### Search for the biaxial strain in the (100) plane that yields a target mean nearest-neighbour distance in YScInN3 (I4mm)

The biaxial strain in the (100) plane at which the mean nearest-neighbour distance of YScInN3 (I4mm) reaches 2.227 Å, within 0.003 Å, is determined from SCAN calculations performed with VASP. No settings other than -3, -2, -1 and 0 % were available for the calculations.

The first run, at -1 %, gives 2.249 Å. Because stretching a crystal usually moves its atoms apart and the current value was too high, -2 % was chosen for the next run, giving 2.228 Å. This result is within the tolerance, so the search was concluded.